This section finds the strain along [0001] under uniaxial stress that gives TaNbCo6 (P-6m2) a uniaxial stress of 5.2 GPa. The tolerance is 1.0 GPa. PBEsol calculations in VASP are used. The available settings are -2.4, -1.2, +1.2 and +2.4 %. No other settings can be run.

First run: +2.4 %, giving 9.6 GPa. So far the value is too high. We know that more stretching needs more tensile stress. The search therefore moves to -1.2 % and obtains -5.4 GPa. A straight line through the last two runs reaches the target at about +1.3 %. The nearest available setting is +1.2 %. It gives 4.9 GPa. The target is met within the tolerance, and the search is complete.